We looked among 12 crystals that contain arsenic for one whose minimum direct gap came to 4.33 eV, within 0.10 eV, calculating one candidate after another with CAM-B3LYP in VASP. All crystal structures had been relaxed beforehand using r2SCAN.

The known mean atomic mass of the candidates is shown in the following table.

```
candidate     structure  mean atomic mass (u)
B3SbAsP              Cm                 43.35
Al5Ga3As4P4          Cm                 47.98
Al4CdAs4Se          R3m                 59.90
Al3SbAsP             Cm                 51.43
Al2InAsP2          Imm2                 50.94
Al5Ga3Sb4As4         Cm                 70.68
In3SbAsP             Cm                 95.35
AlGa4In3As8          Pm                 78.11
Ga3Sb2As           Imm2                 87.94
Al4CdAs4S           R3m                 55.21
Al3Sb2As           Imm2                 66.56
Al4CdAs4Te          R3m                 64.76
```

Among crystals that contain arsenic, a higher mean atomic mass had mostly gone together with a smaller minimum direct gap in earlier results. The search made use of this. The calculation for In3SbAsP, the first candidate, gave 2.58 eV. Too low, and the search moved to a lower mean atomic mass, choosing Al5Ga3Sb4As4 (70.68 u), which gave 2.99 eV. Since the value was below the target, Al3SbAsP was tried next, with a lower mean atomic mass of 51.43 u. The result was 4.30 eV. That was close enough to 4.33 eV, so this crystal was the one the search had been looking for. It took three runs.